**Finding the thickness of a film with (001) faces that gives WMo (P2_1/m) a target density of states near the Fermi level**

Target: a density of states near the Fermi level of 1.077 states/eV per atom for WMo (P2_1/m), within 0.020 states/eV per atom. The thickness of a film with (001) faces is varied in PBEsol runs with Quantum ESPRESSO 7.5. Calculations can be done at 5.1, 10.3, 15.4 and 20.5 Å and at no other settings.

At 15.4 Å, the first run gives 0.655 states/eV per atom. That is too low, and one run does not show which way to go, so a second run follows at 5.1 Å: 1.083 states/eV per atom. The result is within tolerance, which ends the search after two runs.